At which strain along [010] under uniaxial stress does the volume per atom of ZrHfN (Cmmm) come to 15.85 Å³, within 0.02 Å³? This is determined by calculations with r2SCAN in the unnamed code. Calculations are restricted to the settings -2, -1, 0, +1 and +2 %.

A first run at 0 % gives a value of 15.75 Å³. Status: the value is too low. It is known that stretching a crystal usually gives it more volume. Setting +2 % lies on the side this indicates, and its result is 15.93 Å³. The last two runs, joined by a straight line, point to roughly +1.1 %. Run at +1 %: 15.84 Å³. This agrees with the target within tolerance, which ends the search.

Below is the complete list of runs, in the order in which they were performed.

| strain (%) | volume per atom (Å³) |
|---|---|
| 0 | 15.75 |
| 2 | 15.93 |
| 1 | 15.84 |